For SiGe4Sn (P3m1), the biaxial strain in the (11-20) plane was varied to bring the maximum zone-centre phonon frequency without LO shift to 337.15 cm⁻¹, within 1.00 cm⁻¹. Each run was a MACE-MPA-0 calculation in MACE. For this question, the available settings were -2.25, -1.5, -0.75 and 0 %, and each run used one of these values.

At 0 %, the first calculation gave 322.85 cm⁻¹.

Since the first run had been at the end of the available settings and its value was too low, the remaining candidates all lay on one side. Running -1.5 % next gave 337.28 cm⁻¹. The result was within the tolerance, and the search ended here after two runs.